At which share of C replaced by Ge does the volume per atom of B4C (Cm) reach 8.0 Å³, within 0.1 Å³? This is determined by calculations with MACE-MPA-0 in MACE. Only the settings 0, 33.3, 66.7 and 100 % are available for calculation.

Starting at 100 %, a value of 9.8 Å³ is found.

With the first value too high and the first setting already at the edge of the range, all remaining candidates lie on one side. The run at 33.3 % followed, giving 8.0 Å³.

The value is within the tolerance, and the search was stopped here, after two runs.